We are looking for a crystal with a volume per atom of 13.2 Å³, within 0.7 Å³, among 10 crystals that contain germanium. The volume per atom of each candidate is calculated with PBE in VASP 6.6.1, one by one. Each candidate's mean atomic mass is known in advance, as the table shows:

```
candidate	mean atomic mass (u)
Si5Ge7N16 (P1)	31
Al2CdGeC (P3m1)	50
ZrSi2Ge3N8 (Pm)	34
Y3Co2Ge2 (Pbcm)	76
GeSn2Pb3 (Cm)	155
GePbBr4 (C2/m)	100
Si3Ge3Sn2C2 (P3m1)	56
ScGe (Cmcm)	59
BaNi4Cu5Ge4 (I4/mcm)	70
Zr2HfGeS8 (P-4m2)	58
```

Among crystals that contain germanium, a higher mean atomic mass has mostly gone together with a larger volume per atom in earlier results. That helps decide which candidate to try.

We start with GeSn2Pb3, which comes out at 37.9 Å³. The value lies above the target. A crystal with a lower mean atomic mass should help, so Al2CdGeC (50 u) is next, giving 18.9 Å³. That is too high, so the next pick has a lower mean atomic mass: Si5Ge7N16, at 31 u. It gives 11.8 Å³. The linear estimate from the last two results is a mean atomic mass of about 35 u. That makes ZrSi2Ge3N8, with 34 u, the nearest remaining match, and it gives 12.7 Å³. So this is the crystal we set out to find, and it took four runs to get there.